# Screening crystals of space group P4/nmm for a wanted maximum zone-centre phonon frequency without LO shift

Target: a maximum zone-centre phonon frequency without LO shift of 327 cm⁻¹, within 10 cm⁻¹, for one of 14 crystals of space group P4/nmm. Calculations are done one at a time with PBE in VASP 6.6.1. From previous calculations, the mean nearest-neighbour distance of each candidate is listed below.

```
candidate  mean nearest-neighbour distance (Å)
ZrIrP2                                   2.572
LuTiSi                                   2.769
YClO                                     2.531
ZrPdP2                                   2.606
LaZnPO                                   2.436
LiMgP                                    2.515
LaCuSO                                   2.393
ScInN2                                   2.252
NaCuTe                                   2.878
ScCuP2                                   2.515
ZrCoP2                                   2.440
ZnHgSb                                   2.953
ZrGeTe                                   2.878
LaNiIrAs2                                2.623
```

Choice of candidate uses a trend from earlier results: among crystals of space group P4/nmm, those with a larger mean nearest-neighbour distance mostly have a lower maximum zone-centre phonon frequency without LO shift. Run 1 is ZrGeTe. Result: 227 cm⁻¹. To bring the value up, LuTiSi is chosen (mean nearest-neighbour distance 2.769 Å, smaller). Result: 302 cm⁻¹. The result is below target. Next comes ZrPdP2, whose mean nearest-neighbour distance is smaller at 2.606 Å, and it gives 327 cm⁻¹. It meets the target of 327 cm⁻¹. This is the crystal sought.